I look among 11 crystals that contain tantalum for one with a basal-plane phonon-limited resistivity at 300 K of 16.7 μΩ cm within 1.0 μΩ cm, calculating each candidate in turn with PBEsol in the unnamed code.

The Fermi velocity of each candidate is known from earlier calculations and is listed below.

```json
[
  {"candidate": "HfTaN2", "structure": "P-6m2", "mean Fermi velocity (×10⁵ m/s)": 5.0},
  {"candidate": "TaAlCoNi", "structure": "P4mm", "mean Fermi velocity (×10⁵ m/s)": 3.7},
  {"candidate": "ZrTaB2", "structure": "P4/mmm", "mean Fermi velocity (×10⁵ m/s)": 7.7},
  {"candidate": "Ta2CuIr", "structure": "I4/mmm", "mean Fermi velocity (×10⁵ m/s)": 4.5},
  {"candidate": "ZrTaC2", "structure": "P-4m2", "mean Fermi velocity (×10⁵ m/s)": 5.7},
  {"candidate": "TaVC2", "structure": "R3m", "mean Fermi velocity (×10⁵ m/s)": 3.4},
  {"candidate": "TaVW2", "structure": "P4/mmm", "mean Fermi velocity (×10⁵ m/s)": 5.9},
  {"candidate": "TaW2", "structure": "CdI2 type", "mean Fermi velocity (×10⁵ m/s)": 7.7},
  {"candidate": "TaWC", "structure": "P3m1", "mean Fermi velocity (×10⁵ m/s)": 6.7},
  {"candidate": "ZrTaSi2", "structure": "P4/mmm", "mean Fermi velocity (×10⁵ m/s)": 4.5},
  {"candidate": "TaAl3", "structure": "P4/mmm", "mean Fermi velocity (×10⁵ m/s)": 6.1}
]
```

For crystals that contain tantalum, a higher Fermi velocity has mostly gone with a lower basal-plane phonon-limited resistivity at 300 K in earlier results, and this guided my choice.

I start with HfTaN2, whose basal-plane phonon-limited resistivity at 300 K comes out at 30.8 μΩ cm. The result is too high. I move to a higher Fermi velocity and try TaWC (6.7 ×10⁵ m/s), which gives 11.7 μΩ cm. A straight line through the last two results puts the target at a Fermi velocity of about 6.3 ×10⁵ m/s. Of the remaining candidates, TaAl3 comes nearest (6.1 ×10⁵ m/s), and it gives 11.1 μΩ cm. The result for TaAl3 moved away from the target, against the rule of thumb, so the Fermi velocity is not all that counts. I continue the search. Since the value is below the target, I choose ZrTaC2, whose Fermi velocity is lower at 5.7 ×10⁵ m/s. Its result is 17.1 μΩ cm. It matches the target of 16.7 μΩ cm, so the search ends with this crystal.